**Share of Te replaced by As and the lattice parameter a of MgCu2GeTe4 (I-42m)**

Sought here is the share of Te replaced by As at which MgCu2GeTe4 (I-42m) attains a lattice parameter a of 6.12 Å, within 0.01 Å, as calculated with HSE06 in VASP. Only the following settings are available for the runs: 0, 5, 12.5 and 25 %.

The first run, at 25 %, gives 6.03 Å. Because the opening run already used the outermost setting and came out too low, the search could move in one direction only. The next run used 5 %, with the result 6.15 Å. The last two runs, joined by a straight line, point to about 10.0 %. Taking the nearest setting, 12.5 %, gives 6.12 Å. With this, the search is complete after three runs.